# Adjustment of share of Zn replaced by Cd to reach a target band gap in MgZn2O3 (P3m1)

The search concerns MgZn2O3 (P3m1) and asks which share of Zn replaced by Cd brings its band gap to 1.194 eV, within 0.050 eV. The answer is obtained from r2SCAN calculations in the unnamed plane-wave code. Calculations are available only at 0, 25, 50, 75 and 100 %.

At 25 %, the starting point, the calculation gives 1.334 eV.

The value lies above the target, but with only one point the direction in which to proceed is undetermined. A run at 0 % gives 1.768 eV.

The change went in the wrong direction, so the search turns to the opposite side. At 75 % the value is 0.824 eV.

The last two results, joined by a straight line, point to about 46 %. The nearest available setting is used, at 50 %, and gives 1.080 eV.

No available setting meets the target. The results for the adjacent settings 25 % and 50 % bracket 1.194 eV, yet both fall outside the tolerance. The nearest result is that of 50 %, namely 1.080 eV, and a straight line between the two results reaches the target at roughly 39 %.

The runs described above are listed below in the order in which they were carried out.

```
share replaced (%)	band gap (eV)
25	1.334
0	1.768
75	0.824
50	1.080
```